I wanted to find out which of 9 crystals that contain silicon had a minimum direct gap of 5.83 eV, within 0.10 eV. The candidates were calculated one at a time with MS2 in VASP. The crystal structures used here had been relaxed beforehand with PBE. The mean atomic mass of each candidate was already known and is listed in the following table.

```
candidate	structure	mean atomic mass (u)
TiSiC2	P3m1	24.99
Si6SnC7	R3m	26.52
Si3N4	P6_3/m	20.04
HfSi6C7	R3m	30.79
RuSi	P2_13	64.58
Si4SnC5	Imm2	29.11
SiO2	Fd-3m	20.03
ZnHgSiTe4	I-4	114.92
ZnHgSiS4	I-4	60.33
```

Among crystals that contain silicon, a higher mean atomic mass had mostly come with a smaller minimum direct gap in earlier results, so this trend was followed when picking candidates. For the first candidate, ZnHgSiTe4, the minimum direct gap was 1.30 eV. The value was too low. The next candidate therefore had a lower mean atomic mass: Si4SnC5, with 29.11 u, which gave 1.21 eV. The result for Si4SnC5 moved away from the target, against the rule of thumb, which showed that the mean atomic mass was not all that mattered. The search continued. Because the result was too low, the search turned to a lower mean atomic mass. Si3N4, with a mean atomic mass of 20.04 u, gave 4.93 eV. To bring the value up, a candidate with a lower mean atomic mass was needed. The choice was SiO2, at 20.03 u, and its result was 5.77 eV. This identified the crystal that had been sought, so no more candidates were checked.